A worked search: the maximum zone-centre phonon frequency without LO shift of crystals that contain copper

Which of 14 crystals that contain copper had a maximum zone-centre phonon frequency without LO shift of 124 cm⁻¹, within 10 cm⁻¹? To find out, we calculated the maximum zone-centre phonon frequency without LO shift of one candidate at a time, using PET-OMAD-S in UPET.

For each candidate, the mean nearest-neighbour distance was available from earlier calculations, and we gathered these values into the table below.

| candidate | mean nearest-neighbour distance (Å) |
|---|---|
| ScCuTe2 (R-3m) | 2.82 |
| In2CuIr (P4/mmm) | 2.79 |
| In2Cu3Ge (Amm2) | 2.62 |
| BaCuSF (P4/nmm) | 2.49 |
| Cu2AuPdSn2 (I4mm) | 2.65 |
| KYCu10 (P6/mmm) | 2.53 |
| SrCuPdGe2 (I-4m2) | 2.64 |
| Al4CuIr (R-3m) | 2.51 |
| MgCu2N2 (P-3m1) | 2.02 |
| In3Cu3Sn2 (P4mm) | 2.86 |
| Al3Cu2Ir (P4/mmm) | 2.57 |
| In2Cu3Au3 (Amm2) | 2.66 |
| Ti2CuAu (P4mm) | 2.66 |
| Li2CuS2 (P-4m2) | 2.34 |

Our choice was guided by earlier results for crystals that contain copper. In those, a larger mean nearest-neighbour distance had mostly come with a lower maximum zone-centre phonon frequency without LO shift.

1. We started with Li2CuS2. Its maximum zone-centre phonon frequency without LO shift was 465 cm⁻¹.
2. The result was above the target. We therefore picked In3Cu3Sn2, with a larger mean nearest-neighbour distance of 2.86 Å, and got 131 cm⁻¹.

This was the crystal we had been looking for, so the search stopped here.